This part of the report searches for the biaxial strain in the (001) plane that gives TaNbMo2P4 (Amm2) a density of 8.078 g/cm³, within 0.020 g/cm³, based on calculations with r2SCAN in VASP. Only the settings -1.5, 0, +1.5 and +3 % were available for the runs.

I started with a run at +1.5 %, which gives 7.938 g/cm³. Physics gives a clear hint here: stretching a crystal usually lowers its density. With the value too low, the next setting to try was -1.5 %, and it produced 8.220 g/cm³. A straight line through the last two runs reaches the target at about 0.0 %, so the next run was made at the nearest available setting, 0 %, which gives 8.082 g/cm³. As this falls within the allowed deviation from 8.078 g/cm³, the search stopped here, having taken three runs in total.

All the runs discussed so far are summarised below in the sequence in which they were performed.

<table>
<tr><th>strain (%)</th><th>density (g/cm³)</th></tr>
<tr><td>1.5</td><td>7.938</td></tr>
<tr><td>-1.5</td><td>8.220</td></tr>
<tr><td>0</td><td>8.082</td></tr>
</table>